**Screening films with (11-20) faces for a chosen surface energy**

In this example we search 14 films with (11-20) faces for a surface energy of 1.69 J/m², allowing 0.07 J/m², and we calculate the surface energy of one candidate at a time with PBEsol in GPAW 26.7.0.

The table below gives the mean nearest-neighbour distance of every candidate, taken from earlier calculations.

| candidate | crystal structure | film | mean nearest-neighbour distance (Å) |
|---|---|---|---|
| CdSnP2(11-20) | P3m1 | 4.1 Å | 2.44 |
| AlGaAu(11-20) | R-3m | 4.3 Å | 2.58 |
| Nb2CN(11-20) | P3m1 | 8.1 Å | 2.00 |
| ZnCdTe2(11-20) | R3m | 8.8 Å | 2.64 |
| TaWN2(11-20) | P3m1 | 6.1 Å | 1.97 |
| AlInP2(11-20) | P3m1 | 8.0 Å | 2.39 |
| NbGaC2(11-20) | P-3m1 | 8.8 Å | 2.01 |
| Fe2TeSe(11-20) | P-6m2 | 3.9 Å | 2.40 |
| ZnSnTe3(11-20) | R3m | 8.4 Å | 2.75 |
| Co2NiSi6(11-20) | P-3m1 | 5.6 Å | 2.29 |
| BaGa4Sn(11-20) | P3m1 | 9.5 Å | 2.82 |
| CdPbTeSe(11-20) | P3m1 | 4.6 Å | 2.68 |
| AlIn2AsP2(11-20) | P3m1 | 8.2 Å | 2.46 |
| InBP2(11-20) | P3m1 | 3.6 Å | 2.03 |

Our choice is guided by earlier results for films with (11-20) faces, in which a larger mean nearest-neighbour distance mostly went along with a lower surface energy.

The search opens with CdPbTeSe(11-20), whose calculated surface energy is 0.18 J/m².

Since the value is too low, the search turns to a smaller mean nearest-neighbour distance, choosing Nb2CN(11-20) (2.00 Å). It gives 1.73 J/m².

Since this is within the tolerance of the target, this crystal is the one we were looking for.